### On the strain along [11-20] under uniaxial stress at which NaLiTa2O6 (R3) attains a set volume per atom

Sought: the strain along [11-20] under uniaxial stress at which the volume per atom of NaLiTa2O6 (R3) reaches 11.132 Å³, within 0.010 Å³. This is answered by calculations with PET-OMAD-S in UPET. Runs can be performed at the following settings only: -4.5, -3, -1.5 and 0 %.

First, 0 % is tried, giving 11.325 Å³. So far the result is too high. It is known that stretching a crystal usually gives it more volume. The next setting was therefore -3 %, which gave 11.136 Å³. The target of 11.132 Å³ is met within the tolerance. The search is complete after two runs.